For Se2C (Pa-3), the question is which pressure brings the minimum direct gap to 2.03 eV within 0.01 eV. Calculations with rVV10 in the unnamed code were used to find out. Only a fixed set of settings was available for the calculations, namely 0, 0.5, 1, 1.5 and 2 GPa, so the answer has to be one of these.

Starting at 0.5 GPa gives a value of 2.16 eV. The result is too high, and a second point is needed to know which way to go. At 1 GPa the value is 2.09 eV.

A straight line through the last two runs reaches the target at about 1.43 GPa. The nearest available setting is 1.5 GPa, which gives 2.03 eV. With 2.03 eV at 1.5 GPa, the target is met, and three runs were needed altogether.